The question was which biaxial strain in the (0001) plane brings the mean nearest-neighbour distance of Li8VO6 (R-3) to 1.9439 Å, give or take 0.0030 Å. I answered it with SevenNet-0 runs in SevenNet 0.13.0. We can only run it at -2, -1, 0, +1 and +2 %.

The first run, at −2 %, gave 1.9170 Å.

So far the value is too low. Since stretching a crystal usually moves its atoms apart, the next setting should be 0 %. It gives 1.9435 Å. This lies within the tolerance of the target. The search took two runs.